The in-plane stress of Zn2SeS (P-4m2) depends on the biaxial strain in the (110) plane. Using PBE in VASP 6.6.1, we search for the setting that brings it to -0.568 GPa, within 0.100 GPa. Only the settings -1.5, -0.75, +0.75 and +1.5 % can be used in the calculations.

The first run, at +0.75 %, gives 0.590 GPa.

Because the current value is too high and more stretching needs more tensile stress, the setting is moved accordingly. The run at -1.5 % gives -1.274 GPa.

A linear estimate from the last two runs places the target near -0.65 %. We therefore run at -0.75 %, the closest setting available, and obtain -0.623 GPa.

This result lies within the tolerance of the target, and the search ends here.